### Which biaxial strain in the (0001) plane brings AlGaIn2O6 (P-6m2) to the wanted volume per atom?

This report tracks a search: we vary the biaxial strain in the (0001) plane for AlGaIn2O6 (P-6m2) until its volume per atom reaches 11.42 Å³ within 0.02 Å³, calculating with PET-OMat-S in UPET 0.3.1. We restrict the search to -2.25, -1.5, -0.75 and 0 %, since the setup allows runs at these settings only.

The first run, at −0.75 %, gives 11.53 Å³.
The last run leaves the value too high. It is known that stretching a crystal usually gives it more volume. Accordingly, the next run takes −2.25 %, giving 11.33 Å³.
A straight line through the last two runs reaches the target at about −1.57 %. The nearest available setting is −1.5 %, and it gives 11.43 Å³.
The result matches 11.42 Å³ within the tolerance, and the search stops after three runs.